Using PET-OMat-S in UPET, we calculate the Young's modulus of 10 crystals that contain copper one at a time until we find one that reaches 110.5 GPa within 4.0 GPa.

Earlier calculations provide the volume per atom for each of the candidates, and we collect these values in the table that follows.

```json
[
  {"candidate": "Fe2CoCu", "structure": "P2/m", "volume per atom (Å³)": 11.5},
  {"candidate": "Co2CuAg", "structure": "P-6m2", "volume per atom (Å³)": 13.0},
  {"candidate": "Al2CuAgTe4", "structure": "I-4", "volume per atom (Å³)": 29.7},
  {"candidate": "CuSe", "structure": "zinc blende", "volume per atom (Å³)": 20.7},
  {"candidate": "VCuGe2O6", "structure": "R3", "volume per atom (Å³)": 10.4},
  {"candidate": "GaCu6Sn", "structure": "P-6m2", "volume per atom (Å³)": 13.5},
  {"candidate": "NaLaCu10", "structure": "P6/mmm", "volume per atom (Å³)": 15.2},
  {"candidate": "CuCl", "structure": "wurtzite", "volume per atom (Å³)": 19.7},
  {"candidate": "La2VCuO6", "structure": "P4/mmm", "volume per atom (Å³)": 12.1},
  {"candidate": "YZrCu2Ru2", "structure": "P3m1", "volume per atom (Å³)": 16.7}
]
```

Earlier results for crystals that contain copper show that those with a larger volume per atom mostly have a lower Young's modulus, and this guides our choice among the candidates.

The search opens with YZrCu2Ru2, whose calculated Young's modulus is 76.6 GPa. To raise the result, a candidate with a smaller volume per atom is selected: Co2CuAg (13.0 Å³), giving 140.0 GPa. By a linear estimate from the last two results, the target should lie at a volume per atom of about 14.7 Å³. The candidate left that comes nearest is NaLaCu10, with 15.2 Å³, and its result is 97.3 GPa. A linear estimate from the last two results places the target near a volume per atom of 14.5 Å³. Among those left, GaCu6Sn comes closest with 13.5 Å³, and the calculation gives 108.1 GPa. With this result inside the tolerance, we have found the crystal we were looking for.